Which biaxial strain in the (001) plane gives Co5Ni (P2/m) a density of 9.44 g/cm³, within 0.02 g/cm³? This is determined with PBEsol in VASP 6.6.1. No settings other than -1.5, -0.75, 0, +0.75 and +1.5 % are available for runs.

At +0.75 % the result is 9.32 g/cm³.

So far the result is too low, and because stretching a crystal usually lowers its density, the search moves to −0.75 %: 9.53 g/cm³.

A straight line through the last two runs reaches the target at about −0.11 %. The nearest available setting, 0 %, gives 9.43 g/cm³.

This is within the tolerance. The search is complete after three runs.